Which of these 12 crystals that contain chlorine has a minimum direct gap of 2.3 eV, within 0.2 eV? We calculate the minimum direct gap one candidate at a time with WC in Elk. For the geometry, we relied on structures relaxed earlier with PBE. For guidance we have the mean atomic mass of all candidates, as follows:

```
candidate     structure  mean atomic mass (u)
Y2Cl3              C2/m                  56.8
LiCl        zinc blende                  21.2
LiCl           wurtzite                  21.2
CsSnI2Cl           Pmmm                 108.2
BaBrCl           P4/nmm                  84.2
Sr2NCl             R-3m                  56.2
CsPbI2Cl           Pmmm                 125.9
BaCl2          fluorite                  69.4
LiCl          CsCl type                  21.2
Cs2InAgCl6        Fm-3m                  70.1
LiCl          rock salt                  21.2
LiAgCl2          Pmn2_1                  46.4
```

Previous calculations on crystals that contain chlorine show a pattern: where the mean atomic mass is higher, the minimum direct gap is mostly smaller. This steers our choice.

1. We began with BaBrCl, whose minimum direct gap comes out at 4.3 eV.
2. Too high. Going to a higher mean atomic mass, we tried CsPbI2Cl (125.9 u) and got 2.3 eV.

With that, we have found the crystal we wanted, and no further candidates need checking.